### A crystal with a given minimum direct gap among crystals of two elements

Which of 8 crystals of two elements has a minimum direct gap of 3.51 eV, within 0.10 eV? The minimum direct gap is calculated with PBEsol+D3 in GPAW, one candidate at a time. For all candidates, the mean atomic mass is known in advance:

```
candidate    structure  mean atomic mass (u)
SiC        zinc blende                    20
SnC        zinc blende                    65
Li3P          P6_3/mmc                    13
GeC        zinc blende                    42
InO             I4/mmm                    65
AlCl3             C2/m                    33
Li3Bi         P6_3/mmc                    57
GaS               R-3m                    51
```

The choice of candidate rests on a trend from earlier results for crystals of two elements. Those with a higher mean atomic mass mostly show a smaller minimum direct gap.

Starting with SiC, the minimum direct gap comes out as 4.45 eV.

The result is too high. With a higher mean atomic mass of 33 u, AlCl3 is next and gives 5.05 eV.

The result for AlCl3 moved away from the target, against the rule of thumb. So the mean atomic mass is not all that counts, and the search goes on. To bring the value down we choose a higher mean atomic mass: GaS has 51 u and gives 1.43 eV.

Joining the last two results by a straight line gives a mean atomic mass of about 41 u. Among those left, GeC, at 42 u, is nearest. Its result is 3.44 eV.

The match is within the tolerance, so the search over crystals is complete.